This search seeks the strain along [111] under uniaxial stress for which MnFe2Si (Heusler) has a transverse strain of -0.222 %, with a tolerance of 0.040 %. Each run is a PBEsol calculation performed in Quantum ESPRESSO 7.5. Within this study, a crystal can be evaluated at -2, -1, +1 and +2 % only.

A first calculation is made at +2 % and returns -0.428 %. The result up to this point is too low. Given that a crystal that is stretched in one direction usually shrinks across it, the setting -1 % is examined next. It gives 0.213 %.

A linear estimate from the last two runs places the target near +1.0 %. The closest setting available is +1 %, which yields -0.205 %. This agrees with the target of -0.222 % within the tolerance, and the search ends after three runs.